Adjusting the biaxial strain in the (001) plane to reach a required minimum direct gap of MoO3 (P2_1/m)

At which biaxial strain in the (001) plane does the minimum direct gap of MoO3 (P2_1/m) come to 4.745 eV, within 0.020 eV? This was determined from GLLB-SC calculations in GPAW 26.7.0. Geometries were taken from a previous relaxation with r2SCAN+rVV10. Only a fixed set of settings can be used for the runs, namely 0, +1.5, +3 and +4.5 %.

At 0 %, a value of 4.424 eV is obtained. The first run was made at an extreme of the available settings, and its result was too low. Only settings on one side therefore remain, so +1.5 % was tried next. This gave 4.608 eV. A straight line through the last two runs reaches the target at about +2.6 %. The nearest available setting is +3 %, which gives 4.734 eV. The result is close enough to the target of 4.745 eV, and three runs were needed in total.